## Tuning the elastic constant C13 of ZnO (wurtzite) by biaxial strain in the (0001) plane

The question is at which biaxial strain in the (0001) plane the elastic constant C13 of ZnO (wurtzite) reaches 106.8 GPa, within 0.8 GPa. It is answered by calculations with PBEsol in Quantum ESPRESSO 7.5. At settings other than -1, 0, +1 and +2 %, no runs could be done.

The calculation at +2 % serves as a starting point and gives 101.4 GPa.

The value from the first run is too low, and that run used the extreme setting. Accordingly, the search continues on the one remaining side with +1 %, which gives 106.3 GPa. Since this value satisfies the tolerance, the search terminates after two runs.